We look for the strain along [100] under uniaxial stress that brings the mean nearest-neighbour distance of Sr2TiMoO6 (I4/m) to 2.1049 Å, to within 0.0007 Å, calculating with CHGNet 0.3.0 in the chgnet package. Calculations were possible only at -4.5, -3, -1.5 and 0 %.

The first run, at 0 %, gives 2.1142 Å.

The value so far is too high. Since stretching a crystal usually moves its atoms apart, the next setting should lie on the side that corrects this, so we try -3 %, which gives 2.1046 Å. The result is within the tolerance, so the search is complete after two runs in total.